Finding the biaxial strain in the (100) plane that gives NaLaTi2O6 (I-42m) a chosen in-plane stress

The aim here is an in-plane stress of -9.134 GPa for NaLaTi2O6 (I-42m), to within 0.800 GPa, by adjusting the biaxial strain in the (100) plane. Each trial is a calculation with SevenNet-l3i5+D3(BJ) in SevenNet. It helps to keep in mind that the calculations cover just -2.4, -1.2, +1.2 and +2.4 %, and nothing beyond these settings.

A first calculation at +1.2 % yields 3.875 GPa. The value so far is too high. Since more stretching needs more tensile stress, the next setting to try is -1.2 %, on the side this points to. It gives -4.305 GPa. A straight line through the last two runs reaches the target at about -2.6 %. The nearest available setting is -2.4 %, which gives -9.033 GPa. The target of -9.134 GPa has now been reached closely enough, and the search finishes after three runs.